**Matching a target band gap within crystals of space group R3**

We are looking for a crystal among 13 crystals of space group R3 with a band gap of 2.20 eV, give or take 0.10 eV. Each candidate is calculated in turn with HSE03 in VASP 6.6.1. We relaxed the structures with PBE first and then ran the calculations on them. The table below gives the mean atomic mass of each candidate, which is known beforehand.

| candidate | mean atomic mass (u) |
|---|---|
| ScAl2InO6 | 31 |
| LuGa2InO6 | 53 |
| LiTa2CuO6 | 53 |
| Sc2AlBiO6 | 42 |
| ScAlIn2O6 | 40 |
| ScAlBi2O6 | 59 |
| NaLiNb2O6 | 31 |
| TiFe2PbO6 | 46 |
| AlGa2InO6 | 38 |
| Fe2RuBiO6 | 52 |
| ScAlGa2O6 | 31 |
| ScIn3O6 | 49 |
| La2ScAlO6 | 45 |

To choose among the candidates, we lean on earlier results for crystals of space group R3. In those, a higher mean atomic mass mostly came with a smaller band gap.

First up is ScAlGa2O6, with a band gap of 5.30 eV. That is too high, so we pick a crystal with a higher mean atomic mass next: Fe2RuBiO6, whose mean atomic mass is 52 u. It gives 0.00 eV. A linear estimate based on the last two results lands at a mean atomic mass of about 43 u. The nearest remaining candidate, Sc2AlBiO6 (42 u), gives 3.40 eV. Drawing a straight line through the last two points, the target should be near a mean atomic mass of 46 u. We take TiFe2PbO6 (46 u), the nearest one left, and get 2.29 eV. The result falls inside the tolerance, so this crystal is the one we were after.